To find the pressure giving SnSiO4 (Pmma) a mean nearest-neighbour distance of 1.6801 Å (tolerance 0.0010 Å), a series of rigid-ion Morse calculations was carried out in LAMMPS 22 Jul 2025. The settings open to calculation are limited to 0, 1.5, 3, 4.5 and 6 GPa.

At 0 GPa, the first calculation gives 1.7075 Å. At this stage the result is too high. It is known that pressure usually brings the atoms closer together, so the search moved to 1.5 GPa, which gave 1.7001 Å. The last two runs, joined by a straight line, reach the target at approximately 5.6 GPa. The next run is therefore at 6 GPa, which gives 1.6801 Å. This lies within the tolerance, so the search ends here.

The table below gives every run, in chronological order.

<table>
<tr><th>pressure (GPa)</th><th>mean nearest-neighbour distance (Å)</th></tr>
<tr><td>0</td><td>1.7075</td></tr>
<tr><td>1.5</td><td>1.7001</td></tr>
<tr><td>6</td><td>1.6801</td></tr>
</table>